Using SIESTA 5.4.2 with PBEsol, we calculate the minimum direct gap of 12 crystals that contain gallium one at a time, until one reaches 1.61 eV within 0.10 eV. All structures had first been relaxed with r2SCAN, and the calculations were then done on those structures. Below, the candidates are listed with their mean atomic mass, which we know beforehand.

```
candidate           mean atomic mass (u)
ScAl2GaO6 (P-3m1)                  26.46
SrCaGaSbO6 (I-4)                   41.52
Ga2InAsP2 (Cm)                     65.19
GaN (R3m)                          41.87
LiGaMo2O8 (P-1)                    33.05
AlGa3Sb4 (Amm2)                    90.40
Ga3AlN4 (Pm)                       36.52
Ga3B2As5 (R3m)                     60.54
Al5GaSb6 (P3m1)                    77.93
ScAl2Ga3N6 (P-4m2)                 32.68
AlGa2As3 (Imm2)                    65.20
YGa4N5 (C2/m)                      43.78
```

The choice is guided by what earlier results show for crystals that contain gallium. Within this group, a higher mean atomic mass mostly comes with a smaller minimum direct gap.

For LiGaMo2O8, the first crystal we calculate, the minimum direct gap is 3.52 eV. We are above the target, and a crystal with a higher mean atomic mass comes next: Ga2InAsP2, at 65.19 u. Its result is 0.84 eV. A linear estimate gives a mean atomic mass of about 55.96 u. Among the remaining candidates, Ga3B2As5 comes closest at 60.54 u. It gives 0.19 eV. The result for Ga3B2As5 moved away from the target, against the rule of thumb, so the mean atomic mass is not all that counts. We continue the search. Since the value is too low, the next candidate should have a lower mean atomic mass. We take Ga3AlN4, with 36.52 u, which gives 2.49 eV. The last two results give a linear estimate. The target should lie at a mean atomic mass of about 45.71 u. Among those left, YGa4N5 is closest at 43.78 u. It yields 1.56 eV. This is close enough to the target, so we have found the crystal in question.